Finding the strain along [110] under uniaxial stress that sets the volume per atom of Ti2AlGa (P4/mmm)

We look for the strain along [110] under uniaxial stress at which Ti2AlGa (P4/mmm) has a volume per atom of 16.168 Å³. A deviation of up to 0.010 Å³ is accepted. Each run is a PBE calculation with Quantum ESPRESSO. The list of possible settings is fixed: 0, +1.5, +3 and +4.5 %. Runs at other settings are not possible.

We start at 0 %. The result is 15.971 Å³. So far the result is too low. From physics, stretching a crystal usually gives it more volume. The next setting is chosen on the side this points to. +1.5 % gives 16.064 Å³.

From a linear estimate, the target lies at about +3.2 %. We pick +3 %, the nearest available setting, and get 16.165 Å³. The result falls within the tolerance. The search is done, with three runs in total.